At what biaxial strain in the (0001) plane does the volume per atom of Al3P2N (P3m1) reach 17.56 Å³, within 0.08 Å³? Calculations with PBE in VASP 6.6.1 answer the question. The calculations could be run only at -3, -1.5, 0, +1.5 and +3 %.

We start at 0 %. The result is 17.18 Å³.

So far the value is too low. Physics tells us that stretching a crystal usually gives it more volume. That points the search toward +1.5 %. The run there gives 17.58 Å³. The value at +1.5 % is 17.58 Å³, close enough to 17.56 Å³. The whole search needed two runs.